The objective is a band gap of 3.564 eV for Zr2Hf3O10 (R-3m), to within 0.007 eV, by adjusting the pressure. Each run is a PBEsol calculation in VASP. Only the following settings can be evaluated: 0, 4, 8, 12 and 16 GPa.

An initial run is made at 4 GPa and gives 3.509 eV.

Since the result falls short of the target and the direction is not yet known, a further run is made at 12 GPa, giving 3.578 eV.

With the target enclosed by the values at 4 GPa and 12 GPa, the search continues at 8 GPa, which yields 3.545 eV.

Although the results for 8 GPa and 12 GPa enclose the target of 3.564 eV, neither lies within the tolerance, and no setting between them is available. The closest result is 3.578 eV, obtained with 12 GPa. A linear estimate puts the required setting at about 10.3 GPa.